Which of these 13 crystals of the Cu3Au type has a mean nearest-neighbour distance of 3.590 Å, within 0.040 Å? To find out, we calculate the mean nearest-neighbour distance candidate by candidate, with MACE-MPA-0 in MACE 0.3.16. Below, the candidates are listed with their mean atomic mass, which we know beforehand.

```
candidate  mean atomic mass (u)
CeZr3                       103
Ni3Pd                        71
ZrAl3                        43
PdMo3                        99
La3Pb                       156
La3Al                       111
La3In                       133
Cs3Sr                       122
Cu3Pt                        96
La3Ga                       122
ScNi3                        55
ScZr3                        80
TaRu3                       121
```

To choose among the candidates, we use a trend seen in earlier results for crystals of the Cu3Au type: those with a higher mean atomic mass mostly show a larger mean nearest-neighbour distance.

We start the search with ScZr3 and obtain 3.199 Å. We are below the target, and a crystal with a higher mean atomic mass comes next: PdMo3, at 99 u. Its result is 2.806 Å. Against our rule of thumb, PdMo3 takes us away from the target. Other factors besides the mean atomic mass must matter, and we proceed with the search. Since the value is too low, the next candidate should have a higher mean atomic mass. We take La3In, with 133 u, which gives 3.589 Å. This crystal is the one we were looking for, so the search ends here.